I tried to identify which of 11 magnesium vacancies has a defect formation energy matching 7.890 eV within 0.300 eV. For this I ran PBEsol calculations in VASP, one candidate at a time.

For each candidate, the outward shift of the neighbours is known from earlier calculations, as shown in the following table.

```
candidate   crystal structure                                                 defect  mean outward shift of neighbours (Å)
Mg2ZnHgO4              P4/mmm                           Mg vacancy, cell of 31 atoms                                 0.203
Mg2CdHgTe4                 Pm             Mg vacancy (site 2 of 2), cell of 31 atoms                                -0.289
Mg2AsBr                   R3m             Mg vacancy (3-fold site), cell of 27 atoms                                -0.427
MgZn2             cubic Laves                           Mg vacancy, cell of 23 atoms                                -0.027
Mg2Zn3O5                  R3m             Mg vacancy (site 1 of 2), cell of 29 atoms                                 0.261
MgAl3                    Cmmm                           Mg vacancy, cell of 31 atoms                                -0.067
MgZn4O5                  R-3m                           Mg vacancy, cell of 39 atoms                                 0.145
Mg14SiSb                P-6m2           Mg vacancy (next to 12 Mg), cell of 31 atoms                                -0.029
MgS                    P6_3mc             Mg vacancy (site 1 of 2), cell of 31 atoms                                 0.191
Mg3Cu5                   C222  Mg vacancy (next to 10 Cu and 2 Mg), cell of 31 atoms                                -0.102
MgAl2                   P-3m1                           Mg vacancy, cell of 23 atoms                                -0.022
```

Among magnesium vacancies, a larger outward shift of the neighbours mostly goes with a higher defect formation energy, according to earlier results. This helped me decide which candidate to try.

I started with the Mg vacancy in Mg14SiSb, which gave 0.949 eV. To bring the result up, I went to the Mg vacancy in Mg2Zn3O5, which has a larger outward shift of the neighbours (0.261 Å). Its result was 8.426 eV. The straight line through the two most recent results meets the target at an outward shift of the neighbours of about 0.240 Å. The nearest candidate still left was the Mg vacancy in Mg2ZnHgO4 (0.203 Å), which gave 3.829 eV. In the end, the search gave no crystal in the range I needed. My results and the search rule placed the wanted outward shift of the neighbours between 0.203 Å and 0.261 Å, and none of the candidates still open to me has a value there. The nearest result I obtained belongs to the Mg vacancy in Mg2Zn3O5, with 8.426 eV.